Matching a target shear modulus within a set of crystals that contain niobium

We have 14 crystals that contain niobium and want the one with a shear modulus of 167.21 GPa, allowing 4.00 GPa. The shear modulus is calculated with PET-OMAD-S in UPET 0.3.1 for one candidate at a time. We start from the formation energy of each candidate, which earlier calculations provide. The values are collected below.

| candidate | formation energy (eV/atom) |
|---|---|
| NbW6 (C2/m) | -0.020 |
| NbMo (Imm2) | -0.082 |
| HfNbC2 (P4/nmm) | -0.841 |
| TiNbAl4CuRu (P-4m2) | -0.306 |
| Ta2Nb2C3 (R3m) | -0.620 |
| ZrHf2NbN4 (Cmmm) | -1.762 |
| NbMo (P4/mmm) | -0.045 |
| Ta2Nb2TeC2S (Pmn2_1) | -0.332 |
| Hf2TiNbN4 (Pmn2_1) | -1.747 |
| Nb3InN4 (Pm-3m) | -0.658 |
| NbSnC2 (P-3m1) | 0.471 |
| ZrTi2NbSi8 (Pm) | -0.654 |
| Nb4C5 (I4/m) | -0.082 |
| Ti2Nb2C3N (I4/mmm) | -1.010 |

Earlier results for crystals that contain niobium show that those with a higher formation energy mostly have a lower shear modulus. We use this to guide the choice. The first candidate is HfNbC2, and its shear modulus comes out as 161.61 GPa. That is too low, so the next candidate should have a lower formation energy: Ti2Nb2C3N, with -1.010 eV/atom. It gives 164.77 GPa. That is close enough to the target of 167.21 GPa, so the search ends with this crystal after two runs.